Calculations with PET-OMAD-S in UPET determine the biaxial strain in the (010) plane that brings the in-plane stress of HfO2 (P2_1/c) to 1.30 GPa within 0.20 GPa. Of all settings, only -1, -0.5, +0.5 and +1 % can be used for runs.

At -0.5 %: -1.11 GPa.

The result is too low, and more stretching needs more tensile stress. The search therefore continues with +0.5 %, giving 1.30 GPa. The search is complete after two runs, as this result lies within tolerance.